This entry searches 11 crystals of four elements for a volume per atom of 27.969 Å³, within 0.600 Å³. Each candidate is calculated in turn with MACE-MPA-0 in MACE. The table below gives the known mean atomic mass of every candidate.

| candidate | structure | mean atomic mass (u) |
|---|---|---|
| NiPtRu2Si4 | Pm | 71 |
| ZnCu2SiTe4 | Aem2 | 91 |
| La2ScTiO6 | I4/m | 47 |
| YAlGa2As4 | Pm | 69 |
| AlGaIn2Sb4 | Cm | 102 |
| In2Cd3SiO8 | Cm | 52 |
| Pd5Ru2Si2Ge2 | P3m1 | 85 |
| Ba3CaTa2O9 | P-3m1 | 64 |
| Sc4ZnCdO8 | F-43m | 35 |
| Sr4MgTi3O10 | I-4m2 | 38 |
| CsLi6BiO6 | R-3m | 34 |

Among crystals of four elements, those with a higher mean atomic mass mostly have a larger volume per atom. The search uses this as a guide.

The first run is for AlGaIn2Sb4. Its volume per atom is 32.913 Å³. The result is above the target. The next candidate should have a lower mean atomic mass. Pd5Ru2Si2Ge2, at 85 u, gives 15.463 Å³. By a straight line through the last two results, the target lies at a mean atomic mass of about 97 u. Among those not yet calculated, ZnCu2SiTe4 is closest, with 91 u. Its result is 27.978 Å³. The search ends with this crystal, after three runs. Its result is within the tolerance.